# Finding the pressure at which Cd2SnO4 (Pbam) attains a target density

Calculations with the unnamed plane-wave code at the PBEsol level were used to find the pressure for which the density of Cd2SnO4 (Pbam) lies within 0.02 g/cm³ of 7.60 g/cm³. Only a fixed set of settings could be run, namely -2, -1, 0, 0.3 and 5 GPa.

The first run, at 0 GPa, gave 7.65 g/cm³. It is known that pressure raises the density. Because the current value was too high, this pointed to −2 GPa as the next setting, and the run there gave 7.54 g/cm³. According to a linear estimate, the target lies at about −0.91 GPa. The run at −1 GPa, as close to this as the settings allow, gave 7.60 g/cm³. Since this value lies within the tolerance, no further runs were needed, and the search took three runs in total.